## Finding a target mean nearest-neighbour distance among crystals that contain germanium

This search looks for a crystal with a mean nearest-neighbour distance of 2.49 Å, within 0.02 Å, among 13 crystals that contain germanium. Each candidate in turn gets a PBEsol calculation in VASP. The table below lists the known mean atomic mass for every candidate.

| candidate | structure | mean atomic mass (u) |
|---|---|---|
| SrAg2Ge2 | I4/mmm | 90 |
| Ti2GePbO6 | P4mm | 47 |
| GeSn | C2/m | 96 |
| Pd2PtRuGe4 | Pm | 100 |
| Si2GeP4 | P2_1/m | 36 |
| Hf4Si3GeS4 | I-42m | 83 |
| Tl2GeSnCl6 | P4/mmm | 81 |
| BaScGeH | P-6m2 | 64 |
| Hf2GeO6 | I4/mmm | 58 |
| In4GeP2Te | I-42m | 90 |
| V3Ge | P6_3/mmc | 56 |
| Cr3Ge | P6_3/mmc | 57 |
| La2Zn6GeSn2 | Amm2 | 89 |

The choice follows a trend in earlier results for crystals that contain germanium: where the mean atomic mass is higher, the mean nearest-neighbour distance is mostly larger as well. We start with Hf2GeO6, which gives 2.14 Å. Since the value is too low, the next choice is La2Zn6GeSn2, with a higher mean atomic mass of 89 u. The calculation returns 2.67 Å. A straight line through the last two results puts the target at a mean atomic mass of about 78 u. Of the remaining candidates, Tl2GeSnCl6 comes nearest (81 u) and gives 2.81 Å. The result for Tl2GeSnCl6 increases the distance to the target, against expectation from its mean atomic mass. The search proceeds with other candidates. To bring the result down toward the target, we choose a lower mean atomic mass: BaScGeH with 64 u, giving 2.50 Å. This crystal is the one the search looks for, so the search ends here.